The question was which biaxial strain in the (110) plane brings the minimum direct gap of KLaSn2O6 (P4/mmm) to 2.126 eV, give or take 0.020 eV. I answered it with LDA runs in VASP. The calculations can only be done at 0, +0.5, +1 and +1.5 %, so those are the values to pick from.

The starting point was 0 %, which gave 2.324 eV. The value from the first run was too high, and that run already used an extreme setting. So the search can only go one way. +0.5 % comes next and gives 2.221 eV. From the last two runs, a linear estimate gives roughly +0.96 %. So I ran +1 %, the nearest setting. That gave 2.119 eV. This lies within the tolerance of the target. The search took three runs.